**The density of crystals of space group P-42m that contain oxygen and the search for a wanted value**

This section follows a search among 12 crystals of space group P-42m that contain oxygen for a density of 7.007 g/cm³, within 0.100 g/cm³, in which the candidates are calculated one at a time with PBEsol in VASP 6.6.1.

Each candidate's mean atomic mass is known beforehand, as the following table shows.

| candidate | mean atomic mass (u) |
|---|---|
| ZrHf3O8 | 63 |
| Zr2HfTiO8 | 45 |
| Ag8SO3 | 79 |
| MgZn2SnO4 | 42 |
| Li8SO3 | 11 |
| ZrTi3O8 | 30 |
| LaScAl4Bi2O12 | 45 |
| Hf2TiMoO8 | 52 |
| ZrHf2SiO8 | 50 |
| ZrHf2GeO8 | 54 |
| HfSn3O8 | 55 |
| Li2AuAsO4 | 44 |

For crystals of space group P-42m that contain oxygen, earlier results suggest a simple guide: a higher mean atomic mass usually comes with a higher density. The choice of candidates follows this rule.

We begin with Li2AuAsO4, for which the calculation gives 5.940 g/cm³. As the last result is too low, we move to Hf2TiMoO8, whose mean atomic mass is higher at 52 u, and obtain 8.421 g/cm³. Since the result exceeds the target, we turn to a lower mean atomic mass and take Zr2HfTiO8, with 45 u, which gives 6.953 g/cm³. This meets the target 7.007 g/cm³ within the tolerance, and the search among the crystals concludes after three runs.